Finding a crystal with a given volume per atom among crystals of space group C2 that contain selenium

We want a crystal among 10 crystals of space group C2 that contain selenium whose volume per atom is 28.69 Å³ to within 0.30 Å³. Each candidate is calculated separately with PBEsol in GPAW. Known values of mean atomic mass for all candidates:

```
candidate,mean atomic mass (u)
ZnHgSnSe2S2,87
ZrHfSe2S2,82
Al2In2Se3S3,62
Te8Se,122
Cd2Cu3AgSn2Se8,87
Ga2Ag2Se3S,78
Te2Se,111
Al2Ag2SeS3,56
Zn2Al3InSe8,68
Ga3In5Se8,88
```

The choice follows a trend from earlier results for crystals of space group C2 that contain selenium: where the mean atomic mass is higher, the volume per atom is mostly larger as well.

The first calculation, for Ga2Ag2Se3S, gives a volume per atom of 23.46 Å³.

The result lies below the target. A crystal with a higher mean atomic mass comes next, Te2Se (111 u), and gives 28.67 Å³.

That matches the target of 28.69 Å³, and the search among the crystals stops here.